Which of the crystals that contain oxygen has the wanted volume per atom: work so far

The question is which of 12 crystals that contain oxygen has a volume per atom of 13.2 Å³, within 0.3 Å³. We calculate the volume per atom with PBE+U in VASP 6.6.1, one candidate at a time.

The candidates and their known mean atomic mass are listed in the table.

| candidate | structure | mean atomic mass (u) |
|---|---|---|
| Li5CrO4 | Pmmn | 15.07 |
| Tl2Fe2Ge2O7 | Ama2 | 59.82 |
| Rb2K2V2O5 | P2_1/c | 39.18 |
| NaMnTl2O3 | P4_2/mnm | 76.38 |
| KCr3As5O19 | Cm | 31.20 |
| NaV2CuO6 | C2/c | 28.44 |
| Nb2VO6 | P4_2/mnm | 36.97 |
| Mn8Cd3CoO16 | C222 | 38.99 |
| LiTaCoO4 | P4_322 | 44.40 |
| MnCr2O4 | I4_1/amd | 31.85 |
| BaVCr2O7 | Pmmn | 36.75 |
| Na4VCr3O8 | C2/m | 26.68 |

Earlier results for crystals that contain oxygen show that those with a higher mean atomic mass mostly have a larger volume per atom. We use this to guide the choice of candidates.

1. We started with MnCr2O4, which gives 11.3 Å³.
2. The target lies higher, so we went to a crystal with a higher mean atomic mass: Rb2K2V2O5, at 39.18 u, which gives 18.9 Å³.
3. Too high. We therefore moved to a lower mean atomic mass and took BaVCr2O7, with 36.75 u. It yields 15.5 Å³.

The search has ended without a match. Taken together, the results so far and the rule that guided the search place the wanted crystal at mean atomic mass between 31.85 u and 36.75 u, but none of the untried candidates falls in that range. The nearest result came from MnCr2O4, at 11.3 Å³.